Which of the crystals of space group R32 comes closest to the wanted band gap

The goal is a crystal with a band gap of 6.33 eV, within 0.07 eV, from among 10 crystals of space group R32. Each candidate is computed separately using PBE0@PBE in GPAW 26.7.0. The crystal structures were relaxed beforehand with PBE. For all candidates, the mean atomic mass is known in advance. The values are as follows.

```
candidate  mean atomic mass (u)
AlInO3                    37.96
CaZrAl2O6                 28.13
SrZrAl2O6                 32.88
SnO2                      50.24
CaHfAl2O6                 36.85
BaHfAl2O6                 46.58
SrHfAl2O6                 41.61
MgHfAl2O6                 35.28
LaAl2BiO6                 49.78
YAl2GaO6                  30.86
```

Previous results for crystals of space group R32 relate the two properties. Those with a higher mean atomic mass mostly have a smaller band gap, and this directs the choice.

For the first candidate, BaHfAl2O6, the calculated band gap is 5.64 eV. This is too low, so a crystal with a lower mean atomic mass is next: SrHfAl2O6, with 41.61 u. It gives 6.18 eV. Joining the last two results by a straight line gives a mean atomic mass of about 40.23 u for the target. AlInO3, whose mean atomic mass is 37.96 u, is the nearest remaining choice and gives 4.61 eV. AlInO3 does not follow the expected trend, since its result lies further from the target. The mean atomic mass is not the only influence. The search is continued. A value below the target calls for a lower mean atomic mass. The choice is CaZrAl2O6, whose mean atomic mass is 28.13 u, and its result is 6.32 eV. The target was 6.33 eV. This crystal meets it within the tolerance, so the search stops here.